For La2MgTiO6 (P2_1/c), which strain along [100] under uniaxial stress gives a minimum direct gap of 4.784 eV? A result within 0.008 eV counts. We find out with HSE06 in VASP. Before these calculations, the structures had been relaxed with PBE. Only a fixed set of settings can be run: 0, +1, +2 and +3 %.

Our first setting is +3 %. It gives 4.683 eV. Since the first setting was at the end of the list and gave a value that is too low, the remaining settings all lie on one side. We take +1 %. The result is 4.786 eV. This is close enough to the target of 4.784 eV, and we stop after two runs. Between the runs, interpolation gives about +1.04 % for exactly 4.784 eV.